Sought is the strain along [110] under uniaxial stress at which TaNb3B4 (Pm-3m) has a uniaxial stress of -2.928 GPa (within 0.600 GPa). Calculations with r2SCAN in the unnamed code are used for this. The runs are restricted to -1.6, -0.8, +0.8 and +1.6 %.

At -1.6 %, a value of -5.868 GPa is found in the first run.

Because more stretching needs more tensile stress, a value that is too low indicates on which side the next setting should lie. The setting -0.8 % was taken and yielded -2.878 GPa.

Since the tolerance is satisfied, the search stops at this point, after two runs.